For Pt2Si (I4/mmm), we search for the pressure at which the density equals 14.984 g/cm³ within 0.030 g/cm³. All runs use PET-OMat-S in UPET 0.3.1. The set of possible settings consists of 0, 2, 4, 6 and 8 GPa and nothing in between.

We begin with 0 GPa. The result is 14.706 g/cm³. The current result is too low. We use the fact that pressure raises the density and choose 4 GPa as the next setting. This run gives 14.985 g/cm³. The search ends at 4 GPa, where the value of 14.985 g/cm³ meets the target, after two runs. If we interpolate between the runs, the value reaches exactly 14.984 g/cm³ at about 3.99 GPa.